We searched for the biaxial strain in the (001) plane that gave Si7C (P-43m) a volume per atom of 16.439 Å³, within 0.050 Å³. The calculations used LDA in CP2K. Runs were possible only at -4.5, -3, -1.5 and 0 %.

A first run at 0 % came out at 16.749 Å³.

The current value was too high. The next step followed from the fact that stretching a crystal usually gives it more volume. We chose -1.5 %. It gave 16.437 Å³.

The target of 16.439 Å³ was met at -1.5 %, with 16.437 Å³. That took two runs.